Screening of crystals that contain aluminium for a target value of longitudinal speed of sound

A crystal with a longitudinal speed of sound of 4.165 km/s, within a tolerance of 0.200 km/s, is sought among 16 crystals that contain aluminium. Calculations are performed one crystal at a time, with PET-OMat-S in UPET 0.3.1.

For each candidate, the volume per atom has been obtained in earlier calculations. These values are listed here.

```
candidate     structure  volume per atom (Å³)
AlCu3Pt             R3m                13.366
ZnAlSbTe            R3m                29.898
Al4AsP3            Amm2                21.503
Al4Sb3As          P-43m                28.467
AlGaFe4O8         F-43m                10.571
Ti6CrAlC4         P-6m2                12.418
Al2Ga3InAs5P         Cm                24.120
AlGa2In2P5           Cm                22.908
TiAlBi2O6            R3                12.156
TaNbAl2O8            Cm                12.151
Ti2AlAg          P4/mmm                16.635
AlGa5As6             R3                23.766
Al5GaAs3P3         P3m1                22.180
AlBO3              R-3c                 8.140
AlGa5Sb3As3          R3                26.975
Ti2AlCu            Pmmm                15.199
```

For crystals that contain aluminium, earlier results indicate that the longitudinal speed of sound is mostly lower where the volume per atom is larger. The candidates are chosen on this basis. A first calculation for Al4Sb3As gave a longitudinal speed of sound of 4.804 km/s. Since the value was above the target, ZnAlSbTe was tried next, with a larger volume per atom of 29.898 Å³. The result was 4.099 km/s. This crystal reproduces 4.165 km/s within the tolerance and is therefore the one that was looked for.